Which of 13 films with (11-20) faces has an ionisation energy of 5.55 eV, within 0.07 eV? To answer this, candidates are calculated one after another with PBEsol in CP2K. All structures used here had first been relaxed with r2SCAN. Earlier calculations give the following values of band gap for the candidates.

\begin{tabular}{lrrr}
\hline
candidate & crystal structure & film & band gap (eV) \\
\hline
Zn4SeS3(11-20) & P3m1 & 9.6 Å & 2.2 \\
Si3Sn(11-20) & P3m1 & 8.0 Å, H-capped & 1.5 \\
AlGaIn3P5(11-20) & R3m & 8.1 Å & 1.4 \\
LiNbO3(11-20) & R3c & 5.1 Å & 3.6 \\
Al2PN(11-20) & R3m & 3.5 Å & 2.7 \\
ScGaN2(11-20) & P3m1 & 5.0 Å & 1.5 \\
CaZn2P2(11-20) & P-3m1 & 8.0 Å & 1.3 \\
Al2In3As3P2(11-20) & R3m & 6.2 Å & 0.6 \\
In3P2N(11-20) & P3m1 & 3.9 Å & 1.6 \\
MgZnO2(11-20) & P3m1 & 4.9 Å & 2.2 \\
BaSrO2(11-20) & P-6m2 & 9.1 Å & 1.1 \\
Al2GaAs2P(11-20) & P3m1 & 5.9 Å & 0.4 \\
MgCdTe2(11-20) & R3m & 9.2 Å & 1.9 \\
\hline
\end{tabular}

Among films with (11-20) faces, a larger band gap has mostly come with a higher ionisation energy in earlier results. The search used this to decide which candidate to try.

The first candidate is ScGaN2(11-20), and its ionisation energy comes out as 4.41 eV. Too low, so a crystal with a larger band gap is tried: Zn4SeS3(11-20), at 2.2 eV, which gives 5.93 eV. From a straight line through the last two results, the target should lie at a band gap of about 2.0 eV. MgCdTe2(11-20), at 1.9 eV, is the nearest of those left and gives 5.57 eV. The result matches the target of 5.55 eV within the tolerance, so this crystal is the one sought.